SrHfO3 (cubic perovskite): setting the lattice parameter a by means of share of Sr replaced by Ba

At which share of Sr replaced by Ba does SrHfO3 (cubic perovskite) attain a lattice parameter a of 4.1885 Å, within a tolerance of 0.0020 Å? Calculations with MACE-MPA-0 in MACE 0.3.16 are used to answer this. Runs can be carried out at 0, 25, 50 and 75 % only.

An initial calculation at 50 % yields 4.1728 Å. The result lies below the target. To establish which way the value moves, a further run is made at 0 %. It yields 4.1405 Å. On a linear estimate from the last two runs, the target lies near 74 %. The closest setting available is 75 %, and the result there is 4.1889 Å. This result is within the tolerance, and the search ends after three runs.